The aim is to find, among 11 crystals that contain cadmium, one with a band gap of 0.863 eV, within 0.080 eV. Candidates are calculated one after another with PBEsol in GPAW. The structures were relaxed with a different method, PBE, before these calculations.

For each candidate, the mean atomic mass is already available:

| candidate | structure | mean atomic mass (u) |
|---|---|---|
| Cd2SnF6 | Cmmm | 50.8 |
| MgCd2SnO4 | Pmm2 | 54.0 |
| Mn2CdTe3 | P-3m1 | 100.8 |
| Cd2AsI | R-3m | 106.7 |
| Mg9Zn2CdO12 | C2/m | 27.2 |
| MgCd3Se2S2 | P-42m | 72.9 |
| CdSnO3 | R32 | 55.8 |
| Cd2PbSe2S | Imm2 | 103.7 |
| MgCd2Te3 | P3m1 | 105.3 |
| BaCd3S4 | Pm-3m | 75.4 |
| MnCdS2 | R3m | 57.9 |

Previous results for crystals that contain cadmium suggest a link: a higher mean atomic mass mostly comes with a smaller band gap. The choice of candidates follows this.

The first calculation, for Cd2PbSe2S, gives 1.440 eV. Since the value is too high, Cd2AsI is chosen next for its higher mean atomic mass, 106.7 u. It gives 0.000 eV. Since the value is too low, MgCd2Te3 is chosen next for its lower mean atomic mass, 105.3 u. It gives 0.882 eV. The result meets the target value 0.863 eV. This crystal is the one sought, found after three runs.